Here the electron affinity of Zn2SeS (P3m1) should come out at 3.492 eV, within 0.020 eV. The unknown is the thickness of a film with (11-20) faces. We search for it with HSE06@PBE runs in GPAW. The geometries come from an earlier relaxation with PBE. We can only run the calculations at 3.9, 5.9, 7.9 and 9.9 Å.

We start at 7.9 Å. The result is 3.418 eV. The value is below the target. To find out which way to move, we add a run at 5.9 Å. This gives 3.343 eV. The value moved away from the target. So we go the other way, to 9.9 Å. This gives 3.486 eV. That is close enough to 3.492 eV. The search stops after three runs.